This part of the data set records a search for the share of Cd replaced by Zn that brings the formation energy of MnCdTe2 (P312) to -0.0969 eV/atom, to within 0.0006 eV/atom, using calculations with PBE in GPAW. Runs can be carried out at 0, 33.3, 66.7 and 100 % and at no other settings.

Starting at 33.3 %, the value obtained is -0.1001 eV/atom. The value is below the target. Since one run alone does not tell in which direction to go, a second one follows at 0 %, giving -0.1224 eV/atom. Since the previous step led away from the target, the setting is changed the other way, to 66.7 %, where the value is -0.0980 eV/atom. That step moved toward the target without reaching it. Going further in the same direction, the run at 100 % gives -0.0950 eV/atom. No available setting gives a result within the tolerance of the target. The two neighbouring settings 66.7 % and 100 % bracket -0.0969 eV/atom, and the closer of them, 66.7 %, gives -0.0980 eV/atom. A straight line between their results would reach the target at about 79 %.